**Search for a target band gap among crystals that contain gold**

Among 9 crystals that contain gold, a crystal is sought whose band gap equals 0.32 eV, within 0.07 eV. Each candidate is calculated in turn with HSE06 in VASP 6.6.1. Before these calculations, all structures had been relaxed using r2SCAN. The table below gives the mean atomic mass of each candidate, which is available in advance.

<table>
<tr><th>candidate</th><th>mean atomic mass (u)</th></tr>
<tr><td>Ag2AuSn3 (P6_3/mmc)</td><td>128.1</td></tr>
<tr><td>AlAuS2 (P6_3/mmc)</td><td>72.0</td></tr>
<tr><td>AuPd (P-3m1)</td><td>151.7</td></tr>
<tr><td>Au2As3 (C2/m)</td><td>123.7</td></tr>
<tr><td>YCu3Au2O6 (C2/m)</td><td>64.1</td></tr>
<tr><td>ZnAu2GeTe2Se2 (P1)</td><td>118.1</td></tr>
<tr><td>Au4AsP5 (Cm)</td><td>101.8</td></tr>
<tr><td>ZrGaAu (half-Heusler)</td><td>119.3</td></tr>
<tr><td>AuSn (CsCl type)</td><td>157.8</td></tr>
</table>

Previous results show a trend within crystals that contain gold: a higher mean atomic mass mostly goes with a smaller band gap. The search uses this to choose. First in line is Ag2AuSn3. Its calculated band gap is 0.00 eV. This is too low, so a crystal with a lower mean atomic mass comes next: ZnAu2GeTe2Se2, whose mean atomic mass is 118.1 u. It gives 1.81 eV. A straight line through the last two results places the target at a mean atomic mass of about 126.3 u. Of the remaining candidates, Au2As3 comes closest (123.7 u), and it gives 0.34 eV. This crystal is therefore the one sought, and the search ends.